Finding a crystal with a target Young's modulus among crystals that contain oxygen

Which of 12 crystals that contain oxygen has a Young's modulus of 51.51 GPa, within 8.00 GPa? We answer this by calculating the Young's modulus with MACE-MPA-0 in MACE, one candidate after the other.

For each candidate, the formation energy is already available from earlier calculations. The values are as follows.

| candidate | formation energy (eV/atom) |
|---|---|
| Ca4CdO5 (Immm) | −2.721 |
| Mg5CuO6 (Cmmm) | −2.451 |
| BaSrTaInO6 (I4/mmm) | −2.757 |
| Al2CuO4 (spinel) | −2.414 |
| ZnAgP2HO7 (P-1) | −1.856 |
| Al4GaCuO8 (F-43m) | −2.613 |
| Ba3PbO (Pm-3m) | −1.404 |
| Ga2InCuO4 (P-6m2) | −1.505 |
| Ba2TaSbO6 (P4/mmm) | −2.625 |
| Mg2SnO4 (spinel) | −2.382 |
| HfSi2GeO8 (P1) | −2.717 |
| Y4P2O3 (P-6m2) | −2.444 |

For crystals that contain oxygen, earlier results suggest that the Young's modulus is mostly lower when the formation energy is higher. The choice of candidates follows this trend.

Our first calculation, for Al4GaCuO8, gives a Young's modulus of 232.00 GPa. Since the value is too high, we pick Ga2InCuO4, whose formation energy is higher at −1.505 eV/atom. The calculation gives 145.10 GPa. The result is above the target. We move to a crystal with a higher formation energy, Ba3PbO at −1.404 eV/atom, and obtain 50.84 GPa. Its result is within the tolerance, so the search stops here with this crystal as the answer.